# Finding a crystal with a target Debye temperature among crystals that contain selenium

Using SevenNet-0 in SevenNet 0.13.0, we compute the Debye temperature of 11 crystals that contain selenium one by one until a candidate reaches 198 K within 10 K.

The table below gives the volume per atom of every candidate from earlier calculations.

\begin{tabular}{lrr}
\hline
candidate & structure & volume per atom (Å³) \\
\hline
Ca3SeO2 & P-3m1 & 17.854 \\
Mg2SiGeSe6 & R3 & 22.438 \\
HfTiSe4 & Pc & 23.161 \\
Cs4Ga3BSe12 & P1 & 34.489 \\
Cd5HgSe2S4 & P3m1 & 27.638 \\
GaIn2Cu3Se6 & P-4m2 & 24.463 \\
Mg5SeS4 & I4/mmm & 18.501 \\
CaMg3Se4 & Pm-3m & 22.469 \\
CuAg2SeC3S2N3 & Cm & 22.147 \\
PbSe & rock salt & 30.122 \\
AlCuSe2 & Pmn2\_1 & 22.398 \\
\hline
\end{tabular}

The choice of candidates follows a trend seen in earlier results for crystals that contain selenium. In these, a larger volume per atom usually comes with a lower Debye temperature. Mg5SeS4 comes first, with a calculated Debye temperature of 429 K. The result lies above the target, which points to Cd5HgSe2S4 with its larger volume per atom of 27.638 Å³. It yields 180 K. To bring the value up, we move to HfTiSe4, which has a smaller volume per atom (23.161 Å³). Its result is 217 K. From a straight line through the two most recent results, the target corresponds to a volume per atom of about 25.460 Å³. The closest remaining crystal is GaIn2Cu3Se6 (24.463 Å³), with a result of 199 K. This crystal fulfils the criterion, which concludes the search.